### Finding the biaxial strain in the (001) plane that gives Sr2NbRuO6 (I4/m) a desired density

Calculations with MACE-MPA-0 in MACE are used to determine the biaxial strain in the (001) plane at which Sr2NbRuO6 (I4/m) reaches a density of 6.001 g/cm³, allowing a deviation of 0.005 g/cm³. Calculations are available only at -1.5, -1, -0.5 and 0 %, so the answer can be given only in terms of these settings.

The first setting tried is 0 %, which gives 5.911 g/cm³.

The value obtained so far is too low, and since stretching a crystal usually lowers its density, the next run was placed at -1 %, which gave 5.971 g/cm³.

A straight line through the last two runs reaches the target at about -1.50 %. The nearest available setting is -1.5 %, which gives 6.002 g/cm³.

This falls within the tolerance around the target of 6.001 g/cm³, so the search closes after three runs.